Search among crystals with the fluorite structure by shear modulus

Which of 14 crystals with the fluorite structure has a shear modulus of 82 GPa, within 3 GPa? The shear modulus is calculated for one candidate at a time with MACE-MPA-0 in MACE.

For each candidate, earlier calculations provide the formation energy:

| candidate | formation energy (eV/atom) |
|---|---|
| NiCu2 | 0.4597 |
| CoCu2 | 0.6774 |
| TiO2 | -2.9335 |
| SnO2 | -1.6081 |
| NiSi2 | -0.3517 |
| AuSn2 | -0.1338 |
| ZrS2 | -1.2835 |
| NiAs2 | -0.0750 |
| NbO2 | -2.4165 |
| NiPt2 | 0.2168 |
| CoSi2 | -0.4883 |
| HfO2 | -3.6607 |
| ZrO2 | -3.4540 |
| CrH2 | -0.0176 |

Among crystals with the fluorite structure, a higher formation energy has mostly gone with a lower shear modulus in earlier results, and the search uses this as a guide.

The search begins with CoSi2, which gives 73 GPa.

For ZrS2, chosen for its lower formation energy of -1.2835 eV/atom after a result that was too low, the calculation gives 11 GPa.

For ZrS2, the value moved the wrong way despite the formation energy, which shows that the formation energy does not decide everything. The search continues from here. The next candidate, HfO2, has a lower formation energy (-3.6607 eV/atom), as the last result was too low. It gives 111 GPa.

From a linear estimate through the last two results, the target lies near a formation energy of -2.9713 eV/atom. The closest remaining candidate is TiO2, at -2.9335 eV/atom, which gives 84 GPa.

This is the crystal that was looked for, and the search ends here.